## Screening crystals of three elements by density

From 12 crystals of three elements, find one with a density of 2.608 g/cm³, to within 0.200 g/cm³. Candidates are calculated singly with PBEsol in VASP.

The mean atomic mass of each candidate is already known:

\begin{tabular}{lr}
\hline
candidate & mean atomic mass (u) \\
\hline
Si2GeSn (P-4m2) & 61.9 \\
ScTlH6 (R-3m) & 31.9 \\
BiAs3P4 (P-43m) & 69.7 \\
CsPbP (P4/nmm) & 123.7 \\
MgBH5 (Immm) & 5.7 \\
Cs2SnI6 (Fm-3m) & 127.3 \\
NaNbSe3 (cubic perovskite) & 70.6 \\
Mn3SnH (Pm-3m) & 56.9 \\
Mg2BeS3 (P-6m2) & 25.6 \\
AgHgF3 (cubic perovskite) & 73.1 \\
SrAlSi (P-6m2) & 47.6 \\
GeSb2Te4 (I-4m2) & 118.1 \\
\hline
\end{tabular}

To choose the next candidate, use the trend seen earlier for crystals of three elements: those with a higher mean atomic mass mostly have a higher density. The first candidate is SrAlSi, with a density of 3.270 g/cm³. That is too high, so a crystal with a lower mean atomic mass comes next: Mg2BeS3, with a mean atomic mass of 25.6 u. It gives 2.538 g/cm³. The search therefore ends here, after two runs, with the crystal that reaches 2.608 g/cm³.